# Identification among crystals that contain rhenium of a crystal with a given density

The aim is to identify, among 13 crystals that contain rhenium, one whose density equals 8.558 g/cm³ within 0.200 g/cm³. Each candidate is calculated separately in GPAW using PBE+D3(BJ). For all candidates, the mean atomic mass is available in advance, as shown below.

```
candidate,structure,mean atomic mass (u)
ReWTe2Se2,P3m1,130.53
Re2SeS3,Pm,91.26
VReSe2S2,P-6m2,76.54
TiReTeS3,P3m1,76.31
TaReMo2Te4S4,Pm,99.81
ReMoSe4,Pmma,99.67
ReMo3Se4S4,P-6m2,76.52
Nb3ReSe4S4,P3m1,75.75
V2Re2TeS7,P3m1,68.86
TiReS4,P-6m2,60.39
ReMoSn2S8,P3m1,64.67
ReTeSe,P6_3mc,130.93
NbReW2S8,P3m1,75.27
```

In earlier results for crystals that contain rhenium, those with a higher mean atomic mass have, for the most part, a higher density. The selection of candidates takes this into account.

The initial calculation, for NbReW2S8, returns 7.125 g/cm³. Too low. The search turns to ReMoSe4, whose mean atomic mass of 99.67 u is higher, and finds 8.532 g/cm³. This lies within the tolerance around the target of 8.558 g/cm³, so this crystal is the one sought. The search required two runs.